This search addresses the biaxial strain in the (0001) plane at which Pd6Si2Ge (P-6) attains a strain normal to the plane of -2.607 % (tolerance 0.500 %), using MACE 0.3.16 at the MACE-MPA-0 level. The search was confined to the discrete settings -3, -1.5, +1.5 and +3 %.

A value of 4.698 % results from the initial calculation at -3 %. The current value was too high. Given that a crystal that is stretched in a plane usually gets thinner across it, a run at -1.5 % was carried out, and 2.341 % was found. The target is estimated at roughly +1.6 % by a straight line through the last two points. The calculation is performed at the nearest available setting, +1.5 %, giving -2.408 %. With this value, the target of -2.607 % is reached within the tolerance after three runs, and the search was stopped.